I sought the strain along [100] under uniaxial stress at which the mean nearest-neighbour distance of GaIn3Sb3As (Cm) comes to 2.6475 Å with a tolerance of 0.0008 Å, running PBEsol calculations in VASP at several settings. Calculations are available only at the following settings: -1.5, -0.75, 0, +0.75 and +1.5 %.

A first calculation at 0 % yields 2.6490 Å.

It is known that stretching a crystal usually moves its atoms apart. With the current value too high, this points me towards −1.5 %, where the result is 2.6403 Å.

The target thus lies between the results at −1.5 % and 0 %, so I tried −0.75 %, which lies between them. It gives 2.6448 Å.

No setting meets the tolerance. The target of 2.6475 Å lies between the results for −0.75 % and 0 %, two neighbouring settings, but neither comes close enough. The nearer of the two is 0 %, with 2.6490 Å, and a straight line between the two results reaches the target at about −0.27 %.